The goal is a Debye temperature of 360.78 K, within 10.00 K, among 17 crystals of two elements. The candidates are calculated one by one with PBEsol in GPAW 26.7.0.

For each candidate, the volume per atom is known from earlier work, and the table below summarises it.

| candidate | volume per atom (Å³) |
|---|---|
| CoPd3 (Cu3Au type) | 13.8 |
| Si2Ge (I-4m2) | 21.0 |
| TaNb3 (Fm-3m) | 17.5 |
| CaTe (rock salt) | 31.2 |
| ScPd3 (Cu3Au type) | 15.4 |
| PdPt3 (Cu3Au type) | 14.9 |
| YAl3 (Cu3Au type) | 18.8 |
| Ti3Au (Cu3Au type) | 16.3 |
| LaPb3 (Cu3Au type) | 29.0 |
| TaN (NiAs type) | 10.6 |
| LiPd (CsCl type) | 12.9 |
| LaGe3 (Cu3Au type) | 21.0 |
| ZrO2 (P4_2/nmc) | 11.0 |
| Ca2Sn (antifluorite) | 34.8 |
| W4C3 (Cmmm) | 11.1 |
| LaSn3 (Cu3Au type) | 26.5 |
| ZnTe (zinc blende) | 27.8 |

Earlier results for crystals of two elements show that those with a larger volume per atom mostly have a lower Debye temperature, and this guides which candidate to try next.

The search begins with TaNb3, at 261.63 K. Below target. A candidate with a smaller volume per atom is taken: W4C3, volume per atom = 11.1 Å³, giving 530.74 K. A straight line through the last two results puts the target at a volume per atom of about 15.1 Å³. Of the remaining candidates, PdPt3 comes nearest with 14.9 Å³, and it gives 258.98 K. Drawing a straight line through the two latest results suggests a volume per atom of roughly 13.5 Å³. The closest remaining crystal is CoPd3, at 13.8 Å³, which yields 367.55 K. With this result the search is complete, as this crystal is the one we set out to find.